## A search among crystals of space group P6_3/mmc that contain oxygen for a given maximum zone-centre phonon frequency without LO shift

To find a crystal among 12 crystals of space group P6_3/mmc that contain oxygen whose maximum zone-centre phonon frequency without LO shift equals 794.4 cm⁻¹ within 7.0 cm⁻¹, we calculated the maximum zone-centre phonon frequency without LO shift candidate by candidate using PBE in Quantum ESPRESSO.

The candidates and their mean nearest-neighbour distance, taken from earlier calculations, are summarised in the following table.

| candidate | mean nearest-neighbour distance (Å) |
|---|---|
| LiAlO2 | 1.81 |
| BaMnO3 | 2.11 |
| MgO | 2.03 |
| AlInO3 | 1.96 |
| MnPbO3 | 2.09 |
| CuScO2 | 1.91 |
| InCuO2 | 1.94 |
| ScInO3 | 2.10 |
| YAgO2 | 2.13 |
| LiO | 1.81 |
| YCuO2 | 1.95 |
| GaCuO2 | 1.91 |

The choice of candidates was guided by earlier results for crystals of space group P6_3/mmc that contain oxygen, in which a larger mean nearest-neighbour distance mostly goes together with a lower maximum zone-centre phonon frequency without LO shift.

For the first candidate, YCuO2, we obtain a maximum zone-centre phonon frequency without LO shift of 705.4 cm⁻¹. This is below the target, so we turned to a crystal with a smaller mean nearest-neighbour distance, namely LiO (1.81 Å), which gives 795.2 cm⁻¹. The crystal thus meets the target of 794.4 cm⁻¹ within the tolerance and is the one the search was aimed at.